### A search of crystals of space group Pmn2_1 by Young's modulus

There are 8 crystals of space group Pmn2_1 to choose from. The target is a Young's modulus of 227.41 GPa, with a tolerance of 6.00 GPa. The candidates are calculated one after another with MACE-MPA-0 in MACE.

Earlier calculations provide the volume per atom of all candidates. These values are listed below.

```
candidate  volume per atom (Å³)
LaLu2AlO6                 13.33
AlGaPN                    15.59
CdTeO4                    15.40
ZrSiSnC                   16.80
TiVCo2Si2                 12.63
Fe3CoB4                    7.75
NiRuSi2                   13.06
NiIrSi2                   13.44
```

Earlier results for crystals of space group Pmn2_1 show a trend. Those with a larger volume per atom mostly have a lower Young's modulus. We use this to guide the choice.

The search begins with NiRuSi2. Its Young's modulus is 251.47 GPa.

This result is too high. So the next candidate should have a larger volume per atom. I chose NiIrSi2, with a volume per atom of 13.44 Å³. It gives 225.92 GPa.

This crystal meets the target. No further candidates need to be checked.